## Locating the biaxial strain in the (0001) plane at which AlGaPN (P3m1) reaches a set in-plane stress

Using VASP with PBEsol, we vary the biaxial strain in the (0001) plane for AlGaPN (P3m1) until its in-plane stress comes to -4.461 GPa, within 0.600 GPa. We can run the calculation at -2, -1, +1 and +2 %, but not at any other setting.

The search begins at +1 %, which gives 2.352 GPa. So far the result is too high. It is known that more stretching needs more tensile stress. This points to -2 % as the next setting, which yields -5.525 GPa.

The results at -2 % and +1 % bracket the target. A run at -1 %, between the two, yields -2.662 GPa. Neither -2 % nor -1 % meets the tolerance, although the target of -4.461 GPa lies between their results and the two settings are neighbours. The closest result is -5.525 GPa, from -2 %. Drawing a straight line between both results gives about -1.6 % for the target.

Below, the runs described above are listed in the sequence in which they were made.

```json
[
  {"strain (%)": 1, "in-plane stress (GPa)": 2.352},
  {"strain (%)": -2, "in-plane stress (GPa)": -5.525},
  {"strain (%)": -1, "in-plane stress (GPa)": -2.662}
]
```